**Target density of CdTe (zinc blende) and the biaxial strain in the (111) plane that yields it**

Calculations with LDA in CP2K determine at which biaxial strain in the (111) plane the density of CdTe (zinc blende) comes to 5.789 g/cm³ within 0.008 g/cm³. The available settings are limited to 0, +0.75, +1.5 and +2.25 %.

We start at 0 % and obtain 5.939 g/cm³.

The current value is too high. Since stretching a crystal usually lowers its density, the next run uses +1.5 % and gives 5.838 g/cm³.

A straight line through the last two runs reaches the target at about +2.23 %. The nearest available setting is +2.25 %, which gives 5.789 g/cm³.

This satisfies the tolerance, and the search concludes.